This search looked among 9 crystals that contain sulfur for one with an effective electron mass of 0.17 mₑ, within 0.02 mₑ, calculating one candidate after another with PW91 in FLEUR. Before these calculations, the structures had been relaxed with PBE.

The table below lists the band gap of each candidate, taken from earlier calculations.

```
candidate,structure,band gap (eV)
CaPbS2,P4/mmm,0.775
CaCdSeS,Pmm2,1.678
Pb2SeS,Pmm2,0.465
Zn3HgS4,P3m1,0.769
CdPbSeS,P3m1,0.924
ZnBe3TeSe2S,Cm,1.755
SrLi4S2Br2,P4/mmm,2.671
Cd3HgSeS3,Pm,0.420
ScBiSO2,I4mm,1.697
```

The choice was guided by earlier results for crystals that contain sulfur, in which a larger band gap mostly went with a larger effective electron mass. ZnBe3TeSe2S came first and gave an effective electron mass of 0.30 mₑ. The value was above the target. A smaller band gap was needed, and CdPbSeS, at 0.924 eV, gave 0.23 mₑ. Since the value exceeded the target, Zn3HgS4, with its smaller band gap of 0.769 eV, was taken next, giving 0.12 mₑ. By a straight line through the last two points, the target lay at a band gap of about 0.839 eV. Among the remaining candidates CaPbS2 was nearest (0.775 eV) and gave 0.16 mₑ. This one fell within the tolerance and was taken as the result of the search for 0.17 mₑ.